The task is to find the pressure at which GaP (zinc blende) has a lattice parameter a of 5.407 Å, within 0.002 Å. The calculations are carried out with PBEsol in Quantum ESPRESSO. Calculations are possible at 0, 0.5, 1 and 1.5 GPa, but not at any setting in between.

Starting at 0 GPa, we obtain 5.438 Å. Our value is too high. It is known that pressure usually shortens the lattice parameters, so the search continues with 0.5 GPa. This gives 5.426 Å. A linear estimate from the last two runs puts the target at about 1.29 GPa. The nearest setting we can use is 1.5 GPa, giving 5.407 Å. As this falls within the tolerance, we stop the search, having made three runs in total.